The aim is to find the biaxial strain in the (0001) plane at which the band gap of AlGa5N6 (P3m1) reaches 2.07 eV, within 0.02 eV. Calculations with vdW-DF-cx in Quantum ESPRESSO 7.5 are used. The underlying structures come from a prior relaxation with PBEsol. Results can be obtained for -2.4, -1.2, 0, +1.2 and +2.4 %, but not for intermediate or other settings.

A first run at 0 % gives 2.15 eV. This is too high, and one run does not show which way to go. A second run at +2.4 % gives 1.90 eV.

A straight line through the last two runs reaches the target at about +0.8 %. The nearest available setting, +1.2 %, gives 2.07 eV. This is within tolerance of the target, 2.07 eV, and the search ends after three runs.